Our task is to locate the biaxial strain in the (0001) plane that brings the band gap of AlGa5N6 (P3m1) to 2.135 eV, within 0.010 eV, by means of PBEsol calculations in Quantum ESPRESSO. The admissible settings for a run are 0, +0.8, +1.6 and +2.4 %. No other values can be treated.

At +1.6 %, the initial run gives 2.010 eV.
Because the value is too low and its dependence on the setting is not yet known, a second run follows at 0 %. It gives 2.140 eV.
This lies within the tolerance of the target, and the search ends here after two runs.